Screening crystals of space group Amm2 that contain oxygen for a target effective hole mass

The task is to find, among 11 crystals of space group Amm2 that contain oxygen, one with an effective hole mass of 1.458 mₑ, within 0.040 mₑ. Candidates are calculated one after another with PBEsol in VASP. Earlier calculations provide the minimum direct gap of all candidates, listed here.

| candidate | minimum direct gap (eV) |
|---|---|
| ScTaGe2O6 | 3.0 |
| ScTaSn2O6 | 2.4 |
| Sr2ZrPbO6 | 1.3 |
| NbAlSn2O6 | 1.5 |
| CaZr3Pb2O9 | 3.3 |
| TaPb2AsO6 | 1.4 |
| SrTi3Pb2O9 | 2.3 |
| KYHf2O6 | 4.4 |
| Hf3SnO8 | 3.1 |
| ScTaPb2O6 | 2.7 |
| K2TaVO6 | 2.3 |

Among crystals of space group Amm2 that contain oxygen, a larger minimum direct gap has mostly gone with a larger effective hole mass in earlier results. This guides which candidate to try next. ScTaSn2O6 is the first candidate. Its result is 0.546 mₑ. The result lies below the target, so we pick KYHf2O6, whose minimum direct gap of 4.4 eV is larger. Its result is 1.579 mₑ. Since the result is above the target, the next candidate should have a smaller minimum direct gap. We choose CaZr3Pb2O9 (3.3 eV), which gives 1.642 mₑ. This goes against the rule: CaZr3Pb2O9 is further from the target, not closer. The minimum direct gap evidently does not decide everything, and the search goes on. Since the result is above the target, the next candidate should have a smaller minimum direct gap. We choose ScTaGe2O6 (3.0 eV), which gives 0.797 mₑ. From a straight line through the two most recent results, the target corresponds to a minimum direct gap of about 3.2 eV. The closest remaining crystal is Hf3SnO8 (3.1 eV), with a result of 1.450 mₑ. That is within the tolerance, so the search ends with this crystal.